## Si2GeO6 (C2): finding the biaxial strain in the (001) plane that gives a chosen density

Using vdW-DF2 in SIESTA, I searched for the biaxial strain in the (001) plane that brings the density of Si2GeO6 (C2) to 3.18 g/cm³, within 0.01 g/cm³. Runs can be done at -3, -2, -1 and 0 % and at no other setting.

My first run was at 0 %. It gave 3.14 g/cm³. The current value is too low. Stretching a crystal usually lowers its density, so I chose -2 % as the next setting. It gave 3.23 g/cm³.

A straight line through the last two runs reaches the target at about -0.9 %. The nearest setting available is -1 %, and it gave 3.18 g/cm³. Since this lies within the tolerance, no further runs were needed. The search took three runs in total.

Here is the complete list of runs, in the sequence in which I made them:

| strain (%) | density (g/cm³) |
|---|---|
| 0 | 3.14 |
| -2 | 3.23 |
| -1 | 3.18 |